Tuning the lattice parameter a of BN (wurtzite) through the share of B replaced by Al

The question was which share of B replaced by Al brings the lattice parameter a of BN (wurtzite) to 2.8070 Å, give or take 0.0300 Å. I answered it with PBEsol runs in VASP. Keep in mind that the settings are limited to 0, 25, 50, 75 and 100 %.

I started at 0 %. That gave 2.5424 Å. The value from the first run was too low, and that run already used an extreme setting. So the search can only go one way. 25 % comes next and gives 2.7110 Å. A straight line through the last two runs reaches the target at about 39 %. The nearest available setting is 50 %. It gave 2.8598 Å. Neither 25 % nor 50 % is within the tolerance, though 2.8070 Å lies between their results. They are neighbours, so nothing is left to try. The nearer one is 50 %, at 2.8598 Å. A linear estimate gives about 41 %.